The question is which biaxial strain in the (11-20) plane brings the volume per atom of Bi2TeSe2 (R-3m) to 32.489 Å³, within 0.100 Å³. Calculations with rev-vdW-DF2 in VASP answer it. The available settings are limited to 0, +1.5, +3 and +4.5 %.

The first run, at 0 %, gives 30.783 Å³. The result so far is too low, and stretching a crystal usually gives it more volume. This points to +3 %, which gives 32.138 Å³. Not far enough yet. Continuing in the same direction to +4.5 %: 32.864 Å³. No setting meets the tolerance. The target 32.489 Å³ lies between the results of the neighbouring settings +3 % and +4.5 %, but neither is close enough. The closest is +3 %, at 32.138 Å³. Linear interpolation between the two reaches the target at about +3.7 %.